The question was at which volume per atom the pressure of KBr (rock salt) would reach -0.9 GPa, within 0.1 GPa, and we answered it with r2SCAN+D3(BJ) calculations in VASP 6.6.1. Only the settings 33.781, 34.5, 35.218, 35.937, 36.656, 37.375 and 38.093 Å³ are admissible for the calculations.

We started at 36.656 Å³ and got -0.7 GPa. At this point the value was too high. We knew that a smaller volume means a higher pressure, so we moved to 38.093 Å³, which gave -1.2 GPa. From the last two runs, a linear estimate gave about 37.23 Å³. We could not run exactly there, so we took 37.375 Å³ and got -0.9 GPa. So we had hit the target within the tolerance and stopped.

For reference, this is every run we made, listed in the order we made them.

| volume per atom (Å³) | pressure (GPa) |
|---|---|
| 36.656 | -0.7 |
| 38.093 | -1.2 |
| 37.375 | -0.9 |